This section searches 13 crystals that contain hafnium for a band gap of 2.3 eV within 0.2 eV. Each candidate is calculated in turn with HSE03 in the unnamed code. We use crystal structures that were relaxed beforehand with r2SCAN. The table below lists the known mean atomic mass of every candidate.

```
candidate,mean atomic mass (u)
HfTiSn2O6 (I4mm),56.0
HfSi5C6 (P3m1),32.6
Hf3TaC4 (Pm-3m),95.6
Ba2ZrHfO6 (P4/mmm),64.0
HfTiTe4 (P-4m2),122.8
Hf2Pb3O7 (I4/mmm),90.9
HfTiS4 (P-4m2),59.1
Sr2CaHf3O9 (P4/mmm),59.7
HfZnPd6 (P4/mmm),110.3
HfGeO3 (cubic perovskite),59.8
HfB2 (P6/mmm),66.7
HfSiO4 (I4_1/amd),45.1
BaHfAl2O6 (R32),46.6
```

Among crystals that contain hafnium, a higher mean atomic mass mostly goes with a smaller band gap, according to earlier results. The search uses this to pick the next candidate.

For the first candidate, BaHfAl2O6, the calculation yields 4.5 eV.

This is too high, so we turn to a crystal with a higher mean atomic mass: HfB2, with 66.7 u, which gives 0.0 eV.

A straight line through the last two results crosses the target at a mean atomic mass near 56.4 u. We therefore calculate HfTiSn2O6, whose mean atomic mass of 56.0 u is closest, and get 2.2 eV.

This crystal meets the target of 2.3 eV, and the search stops.